We have 11 crystals of space group R-3m and want one with a volume per atom of 12.66 Å³, give or take 0.60 Å³. The volume per atom is obtained from PBEsol calculations in the unnamed plane-wave code, for one candidate after another.

The mean atomic mass is already known for every candidate and is listed below.

```
candidate  mean atomic mass (u)
Mg3Cd5O8                  47.68
Au                       196.97
NiPt                     126.89
Ti8C5                     34.08
CdCl2                     61.10
Cu                        63.55
Ru                       101.07
Bi2Se3                   130.97
PtTe                     161.34
NaVSe2                    57.97
Hf2Al4C5                  47.72
```

For crystals of space group R-3m, previous results suggest that the volume per atom is mostly larger where the mean atomic mass is higher. The choice is guided by this. We start with NaVSe2, whose volume per atom comes out as 20.26 Å³. The value exceeds the target, so we turn to a crystal with a lower mean atomic mass. For Ti8C5, at 34.08 u, the result is 12.07 Å³. The search is therefore over: this crystal meets the requirement.